Using PBEsol in GPAW, we calculate the lattice parameter a of one candidate after another from 14 crystals with the Heusler structure until one comes within 0.02 Å of 5.77 Å.

The mean atomic mass of each candidate is known already. The values are these:

```
candidate  mean atomic mass (u)
LuInAu2                  170.93
ZrGaNi2                   69.58
MnGaPt2                  128.71
ZrCo2Sn                   81.95
Ni2ReSi                   82.92
Ni2PtSn                  107.79
VCo2Pb                    94.00
LiGa2Ag                   63.56
LiCrRu2                   65.27
Cu2AuSn                  110.69
MnNi2Si                   50.10
Ni2HgGe                   97.65
Ta2OsMo                  162.02
Ni2RuGe                   72.77
```

The choice is guided by earlier results for crystals with the Heusler structure, in which those with a higher mean atomic mass mostly have a larger lattice parameter a as well.

First, Ni2HgGe is calculated, giving 6.04 Å.

The result is above the target. We therefore move to a lower mean atomic mass and take LiCrRu2 (65.27 u), which gives 5.77 Å.

Since this agrees with 5.77 Å, the crystal sought has been found, after two runs.